Finding the share of In replaced by Al that gives In2TeSe (single layer) a chosen formation energy

The aim here is a formation energy of -0.469 eV/atom for In2TeSe (single layer), to within 0.005 eV/atom, by adjusting the share of In replaced by Al. Each trial is a calculation with PBEsol in CP2K. The calculations can only be carried out at a fixed set of settings, namely 0, 16.7, 50, 83.3 and 100 %.

Starting at 50 %, the calculation returns -0.421 eV/atom. The value is above the target, but from one run we cannot yet tell which way the setting should change. A second run at 0 % gives -0.361 eV/atom. The last two points, joined by a straight line, suggest about 90 %. So the next run is at 83.3 %, the nearest setting, with a result of -0.443 eV/atom. Continuing in the same direction, to 100 %, gives -0.466 eV/atom, since the previous step had not gone far enough. This is close enough to the target of -0.469 eV/atom, so the search stops after four runs.